At which biaxial strain in its plane does the film height of HfSeS (single layer) reach 3.308 Å, within 0.008 Å? We answered this with calculations using PET-MAD-S 1.6 in UPET. The available runs are restricted to -1, 0, +1 and +2 %, and intermediate settings were not computed.

We started at +2 %, which gives 3.203 Å. With the first run at an extreme setting giving too low a value, there was only one way to go, and +1 % was run next, giving 3.243 Å. By a linear estimate from the last two results the target lies near −0.6 %, so the next run was at −1 %, the closest available, giving 3.323 Å. Since the results at −1 % and +1 % bracket the target, the next run was at 0 %, in between. It gives 3.283 Å. None of the available settings gives a result within the tolerance of the target. The target, 3.308 Å, sits between the results at the adjacent settings −1 % and 0 %. The closer one is −1 %, at 3.323 Å, and linear interpolation places the target at roughly −0.6 %.